We have 13 crystals that contain bismuth and want one with a band gap of 0.60 eV, give or take 0.10 eV. The band gap is calculated with WC, using FLEUR MaX-R8.1, for one crystal at a time. The structures used here had already been relaxed with another method, LDA. Here are the candidates together with their known mean atomic mass.

```
candidate      structure  mean atomic mass (u)
Mg4Bi2Se          P4/mmm                 84.88
BiClO             P4/nmm                 86.81
LiPbBi      half-Heusler                141.04
GeBiSbS4           I-4m2                 75.94
Bi2O3              Pn-3m                 93.19
ScAlBi2O6             R3                 58.59
Bi2SbS3            P-3m1                105.98
BiPS4                I-4                 61.37
LiMgBi      half-Heusler                 80.08
GeBiSbSe4          I-4m2                102.75
LaScAlBiO6            R3                 51.58
CuBiSeO           P4/nmm                 91.87
YBiCl2O2            P4mm                 66.80
```

Earlier results for crystals that contain bismuth show that those with a higher mean atomic mass mostly have a smaller band gap. We use this to guide the choice.

1. The search starts at Bi2O3, and the band gap we obtain is 0.00 eV.
2. Since we are below the target, we move to a lower mean atomic mass. The candidate is LiMgBi (80.08 u), and it gives 0.65 eV.

This crystal meets the target of 0.60 eV within the tolerance, so it is the one we were looking for. The search took two runs.